Searching crystals that contain sulfur for a given Debye temperature

The task is to pick from 12 crystals that contain sulfur the one whose Debye temperature comes within 8.00 K of 280.38 K. Calculations with PBEsol in the unnamed code are run for one candidate at a time. Earlier calculations give the volume per atom of each candidate, as listed in the table below.

| candidate | structure | volume per atom (Å³) |
|---|---|---|
| ZnH4SN2 | P2_1 | 10.0 |
| Pb8Te4Se3S | I4/mmm | 30.7 |
| In2TeS2 | Cc | 28.7 |
| GeSnSeS | R3m | 22.8 |
| Zn5CdTe5S | P3m1 | 27.4 |
| AlAg2BS4 | I-4 | 18.1 |
| Pb5SeS4 | C2/m | 26.2 |
| Cd3Se2S | Immm | 21.4 |
| GaCdCuS3 | Cm | 20.2 |
| NiS | NiAs type | 12.7 |
| MgNb2S4 | Pnnm | 17.6 |
| SnPb6S7 | R-3m | 25.4 |

Earlier results for crystals that contain sulfur show that volume per atom and Debye temperature mostly move in opposite directions, so that a larger volume per atom tends to go with a smaller value of Debye temperature. We use this to guide the choice among the candidates.

First we calculate Pb5SeS4 and obtain a Debye temperature of 225.63 K. The value lies below the target, so the next candidate should have a smaller volume per atom. We take GeSnSeS, with 22.8 Å³, and obtain 272.70 K. The result meets the condition, so this is the crystal sought, found after two runs.